The aim is to find the shear strain between [010] and [001] at which AlB2N3 (Imm2) attains a maximum zone-centre phonon frequency without LO shift of 937.1 cm⁻¹ (tolerance 0.8 cm⁻¹). Calculations with PBE in VASP are used to answer this. Results can be obtained at 0, +0.75, +1.5 and +2.25 %. Intermediate or additional settings are not available.

At 0 %, the initial calculation yields 927.6 cm⁻¹. An extreme setting was used for the first run, and the resulting value fell short of the target. The remaining settings all lie on one side of it. Of these, +0.75 % came next and gave 931.2 cm⁻¹.

A straight line through the last two runs reaches the target at about +1.98 %. The nearest available setting, +2.25 %, gives 944.3 cm⁻¹. A linear estimate from the last two results places the target near +1.43 %. At +1.5 %, the closest setting available, the value is 937.1 cm⁻¹. With this result inside the tolerance, the search stops.